Which of 12 crystals that contain zinc has a band gap of 2.821 eV, within 0.100 eV? We calculate the band gap one candidate at a time with HSE06@PBE in GPAW. The crystal structures come from an earlier relaxation with PBEsol.

For every candidate, the mean atomic mass is known in advance. The table lists it.

| candidate | mean atomic mass (u) |
|---|---|
| MgZn3Se2S2 (Amm2) | 55.3 |
| Zn2AlGa3O8 (R-3m) | 35.4 |
| Zn2HgSe2S (I-4m2) | 86.9 |
| MgZnSi2N4 (P2_1) | 25.2 |
| NaZnP (half-Heusler) | 39.8 |
| ZnCd6Te6S (Cm) | 109.8 |
| Zn2TeSe (P3m1) | 84.3 |
| Mg2ZnCdW4O16 (C2) | 50.7 |
| MgZnCd2Se4 (Amm2) | 78.8 |
| ZnCdTeSe (Cm) | 96.1 |
| Zn3CdTeSe3 (Cm) | 84.1 |
| Zn4Te3Se (P-43m) | 90.4 |

The choice follows a trend from earlier results for crystals that contain zinc: where the mean atomic mass is higher, the band gap is mostly smaller.

1. For Zn2TeSe, the first candidate, we get 1.362 eV.
2. We are below the target and move to a lower mean atomic mass: MgZn3Se2S2, at 55.3 u, yields 2.833 eV.

This crystal meets the criterion, and the search closes.